**Screening of crystals that contain scandium for a given band gap**

The search covers 13 crystals that contain scandium. Band gap is calculated successively with PBE in VASP until a value within 0.100 eV of 3.454 eV is found.

The mean nearest-neighbour distance of each candidate is known from earlier calculations:

```
candidate	mean nearest-neighbour distance (Å)
Y2ScZn8In (Pmm2)	2.70
ScInCu2O4 (P-3m1)	1.93
Y2ScInN4 (R-3m)	2.37
Sc2TiGeO7 (Cm)	1.85
LaMgScO4 (I4mm)	1.99
Sc3Al2BN6 (P3m1)	1.88
ScPdSb (half-Heusler)	2.76
ScTaO4 (P2_1/c)	1.97
ScNbSn4 (F222)	2.95
ScInSi2O7 (C2)	1.73
ScAlGa2N4 (R3m)	2.13
ScNbIr6B (F-43m)	2.25
ScCd2 (I4_1/amd)	3.10
```

The choice of the next candidate follows a trend seen in earlier results for crystals that contain scandium: a larger mean nearest-neighbour distance mostly comes with a smaller band gap.

For Y2ScZn8In, the first candidate, the calculation gives 0.000 eV. Too low. Next candidate with a smaller mean nearest-neighbour distance: ScInSi2O7 (1.73 Å), result 3.477 eV. The result matches 3.454 eV, so this crystal is the one sought. The search ends after two runs.